There are 14 crystals of space group P4_2/mnm to choose from. The aim is a formation energy of −0.601 eV/atom, within 0.100 eV/atom. Candidates are calculated one after the other with PBE in VASP 6.6.1.

We already know the mean atomic mass of all candidates. It is listed below.

```json
[
  {"candidate": "YV4Si2", "mean atomic mass (u)": 49.83},
  {"candidate": "ScCr4P2", "mean atomic mass (u)": 44.98},
  {"candidate": "Pr2VB2", "mean atomic mass (u)": 70.88},
  {"candidate": "NbO2", "mean atomic mass (u)": 41.63},
  {"candidate": "HfMnInNi2", "mean atomic mass (u)": 93.13},
  {"candidate": "ZrMn4Si2", "mean atomic mass (u)": 52.45},
  {"candidate": "DyCo4P2", "mean atomic mass (u)": 65.74},
  {"candidate": "ScNi4Ge2", "mean atomic mass (u)": 60.71},
  {"candidate": "Nb6V4Pt5", "mean atomic mass (u)": 115.77},
  {"candidate": "Ta2VO6", "mean atomic mass (u)": 56.54},
  {"candidate": "ZrFe4Sb2", "mean atomic mass (u)": 79.73},
  {"candidate": "PrCr4Ge2", "mean atomic mass (u)": 70.59},
  {"candidate": "TmFe4P2", "mean atomic mass (u)": 64.89},
  {"candidate": "SmV4P2", "mean atomic mass (u)": 59.44}
]
```

For crystals of space group P4_2/mnm, earlier results indicate that the mean atomic mass and the formation energy tend to rise together. This informs which candidate to try. The first candidate is ZrMn4Si2. Its formation energy comes out as −0.482 eV/atom. The result lies above the target. We therefore turn to a crystal with a lower mean atomic mass: YV4Si2, at 49.83 u. Its value is −0.398 eV/atom. The result for YV4Si2 moved away from the target, against the rule of thumb. The mean atomic mass is not all that counts. The search continues. Being too high, the result points towards a lower mean atomic mass. The choice falls on ScCr4P2 (44.98 u), which gives −0.578 eV/atom. This is the crystal we were looking for.